Which of 8 single layers has an ionisation energy of 6.38 eV, within 0.10 eV? We calculate the ionisation energy candidate by candidate with PBEsol+D3(BJ) in GPAW.

Earlier calculations give the band gap for every candidate, as the following table shows.

| candidate | band gap (eV) |
|---|---|
| GaSe | 2.3 |
| CaH2O2 | 3.7 |
| BSb | 0.3 |
| BiCl3 | 3.4 |
| BP | 0.9 |
| BiSbTeSe2 | 0.9 |
| CdI2 | 2.4 |
| CdCl2 | 4.0 |

The choice follows a trend seen in earlier results for single layers. Those with a larger band gap mostly also have a higher ionisation energy.

For GaSe, the first candidate, we obtain an ionisation energy of 5.91 eV.

The result lies below the target. We move to a larger band gap and choose CdI2 (2.4 eV), which yields 6.16 eV.

This is too low, so we take a crystal with a larger band gap next: BiCl3, whose band gap is 3.4 eV. It gives 7.61 eV.

We end the search after three runs with no crystal found. Applied to the values obtained, the rule that guides the search requires a band gap between 2.4 eV and 3.4 eV. All untried candidates lie outside this window. The closest value is CdI2's, 6.16 eV.